Calculations at the PBE level with GPAW were used to find the thickness of a film with (110) faces for which the density of states near the Fermi level of ScCu (CsCl type) equals 0.845 states/eV per atom to within 0.010 states/eV per atom. Runs can be performed only at the settings 4.6, 9.2, 13.8 and 18.5 Å, and no intermediate values are accessible.

The first calculation, performed at 13.8 Å, yielded 0.899 states/eV per atom. The value was too high. To establish the direction of the change, a further run was carried out at 4.6 Å, which gave 1.080 states/eV per atom. The last step went in the wrong direction, so 18.5 Å, on the other side, was tried next. It gave 0.844 states/eV per atom. With this value, the target is reproduced within the tolerance, and the search was terminated.